# Finding a specified defect formation energy among point defects in crystals that contain magnesium

We look for a crystal among 15 point defects in crystals that contain magnesium whose defect formation energy is 2.097 eV, to within 0.200 eV. Each candidate is calculated separately with MACE-MPA-0+D3(BJ), using MACE. Previous calculations provide the outward shift of the neighbours of all candidates, and we summarise them in the table that follows.

```
candidate	crystal structure	defect	mean outward shift of neighbours (Å)
MgZn2Te3	P3m1	Zn vacancy (site 1 of 2), cell of 23 atoms	-0.2
Mg4SiSnO8	F-43m	Sn-on-Mg antisite, cell of 28 atoms	0.2
MgZnCd2S4	P3m1	S vacancy (next to 1 Mg and 3 Zn), cell of 31 atoms	0.0
Mg4SiGeO8	P3m1	Ge-on-Mg antisite (site 1 of 2), cell of 28 atoms	0.2
MgZnO2	R3m	Zn vacancy, cell of 27 atoms	0.2
MgHgS2	R3m	S vacancy (next to 1 Hg and 3 Mg), cell of 27 atoms	-0.2
MgZnCd2O4	R3m	Cd vacancy (site 2 of 2), cell of 31 atoms	0.0
MgZn2Cd3S6	P3m1	S vacancy (site 1 of 6), cell of 35 atoms	0.0
Mg2Ge	antifluorite	Ge-on-Mg antisite, cell of 24 atoms	0.0
MgZnHgTe3	P3m1	Hg vacancy, cell of 23 atoms	-0.4
MgCd3Se2S2	Cmm2	Cd vacancy (site 2 of 2), cell of 31 atoms	-0.2
MgCl2	CdI2 type	Mg vacancy, +1% biaxial strain in the (0001) plane, cell of 26 atoms	0.1
Mg3Zn2O5	C2/m	O vacancy (next to 3 Mg and 3 Zn), cell of 29 atoms	-0.1
MgZnSe2	P3m1	Zn vacancy (site 2 of 3), cell of 35 atoms	-0.1
MgCdSn2O6	R3	Mg vacancy, cell of 39 atoms	0.1
```

For point defects in crystals that contain magnesium, earlier results indicate that the defect formation energy is mostly higher when the outward shift of the neighbours is larger. The next candidate is chosen with this in mind. We start with the S vacancy in MgZn2Cd3S6 and obtain a defect formation energy of 3.434 eV. That is too high, so a crystal with a smaller outward shift of the neighbours is next: the O vacancy in Mg3Zn2O5, with an outward shift of the neighbours of -0.1 Å. It gives 5.774 eV. The O vacancy in Mg3Zn2O5 does not follow the rule of thumb: its result lies further from the target. This shows that the outward shift of the neighbours is not all that matters. The search continues. Since we are above the target, we move to a smaller outward shift of the neighbours. The Hg vacancy in MgZnHgTe3, at -0.4 Å, gives 0.876 eV. Since we are below the target, we move to a larger outward shift of the neighbours. The Zn vacancy in MgZn2Te3, at -0.2 Å, gives 1.999 eV. Hence this crystal is the one we set out to find, and the search ends.